Goal: a mean nearest-neighbour distance of 2.6438 Å, within 0.0300 Å, among 11 crystals of space group C2/m. Candidates are run singly with PBEsol in CP2K 2026.2. Candidates and their mean atomic mass, known beforehand:

| candidate | mean atomic mass (u) |
|---|---|
| Sc2O3 | 28 |
| Nb2VN3 | 46 |
| Ti4ZnPt | 75 |
| Pb6Te3Se2S | 151 |
| Nb2S5 | 49 |
| TaNO | 70 |
| TiSn3Te2Se2S4 | 79 |
| HfTiSn2O8 | 49 |
| HfTi3S8 | 48 |
| ZrSi2GeO8 | 29 |
| Ba2Cu2O3 | 64 |

In earlier results for crystals of space group C2/m, the mean atomic mass and the mean nearest-neighbour distance mostly rise together. A candidate with a higher mean atomic mass is therefore expected to have a larger mean nearest-neighbour distance.

The search starts with Ba2Cu2O3: mean nearest-neighbour distance is 2.0057 Å.

TiSn3Te2Se2S4 follows, chosen for its higher mean atomic mass of 79 u. Result: 2.6050 Å.

To raise the value, Pb6Te3Se2S (mean atomic mass 151 u, so higher) is tried: 3.0976 Å.

Search closed without a match after three runs. The results so far and the search rule indicate that the wanted crystal should have a mean atomic mass between 79 u and 151 u. None of the untried candidates falls in that interval. Closest result: TiSn3Te2Se2S4, at 2.6050 Å.